Question: which strain along [11-20] under uniaxial stress brings the density of Mn3Ga2Co6Ge (P-3m1) to 8.64 g/cm³, within 0.01 g/cm³? Method: MACE-MPA-0 in MACE 0.3.16. No setting other than -4.5, -3, -1.5 and 0 % is open for a run.

The first calculation is done at 0 %. It gives 8.56 g/cm³. A value that is too low calls for a change of setting. It is known that stretching a crystal usually lowers its density. This points to -3 %. With -3 %, the value is 8.64 g/cm³. The result meets the target within the tolerance. No further runs are needed.